The density of 11 crystals that contain carbon is calculated one by one with vdW-DF-cx (SIESTA 5.4.2) until one reaches 3.420 g/cm³ within 0.200 g/cm³. Table of candidates with mean atomic mass, known in advance:

| candidate | mean atomic mass (u) |
|---|---|
| Zr2HfCN2 (I4/mmm) | 67 |
| HfW3C2 (P6_3/mmc) | 126 |
| Y2H2C (I-4m2) | 38 |
| Cu2CN2 (I4/mmm) | 33 |
| TaSi3SnC3 (R3m) | 52 |
| HfSiC2 (P6_3mc) | 58 |
| Zr3Al2W3C4 (P3m1) | 77 |
| ZrSiC2 (P6_3mc) | 36 |
| ZrTiC2 (P-3m1) | 41 |
| Mo3Ge2Sn2C3 (P3m1) | 71 |
| TiSiC2 (P6_3mc) | 25 |

Earlier results for crystals that contain carbon show that a higher mean atomic mass mostly goes with a higher density. This guides the choice of candidates here.

First candidate: Cu2CN2. Density: 4.572 g/cm³. Above target. The next candidate, TiSiC2, has a lower mean atomic mass of 25 u and returns 3.507 g/cm³. Accepted as the crystal looked for. Total: two runs.